## Adjusting strain along [001] under uniaxial stress to reach a target volume per atom in Ti2AuPd (Pmm2)

At which strain along [001] under uniaxial stress does the volume per atom of Ti2AuPd (Pmm2) reach 15.66 Å³, within 0.01 Å³? We answer this with calculations using PBEsol in Quantum ESPRESSO 7.5. Only the following settings can be used in a run: -0.75, 0, +0.75 and +1.5 %.

At +1.5 %, the first run gives 15.71 Å³. At this point the result is too high. It is known that stretching a crystal usually gives it more volume. Applying this, the next setting is 0 %, and the run gives 15.62 Å³.

A linear estimate from the last two runs puts the target near +0.67 %. We use the closest available setting, +0.75 %. It gives 15.66 Å³. No further runs are needed, because this value is within the tolerance. In total, the search took three runs.

For reference, the runs described so far are given below in the order of calculation.

\begin{tabular}{lr}
\hline
strain (\%) & volume per atom (Å³) \\
\hline
1.5 & 15.71 \\
0 & 15.62 \\
0.75 & 15.66 \\
\hline
\end{tabular}